### Finding the biaxial strain in the (0001) plane that gives a target density for In2O3 (R-3c)

The aim is the biaxial strain in the (0001) plane at which In2O3 (R-3c) has a density of 7.081 g/cm³ (tolerance 0.010 g/cm³). Runs were done with PET-OMat-S in UPET. The setting can only take the values -2, -1, 0, +1 and +2 %.

I began at 0 % and got 6.942 g/cm³. Current result: too low. Stretching a crystal usually lowers its density, so the correction points one way, and -2 % is the next run. It gives 7.077 g/cm³. This meets the target within the tolerance. Total: two runs.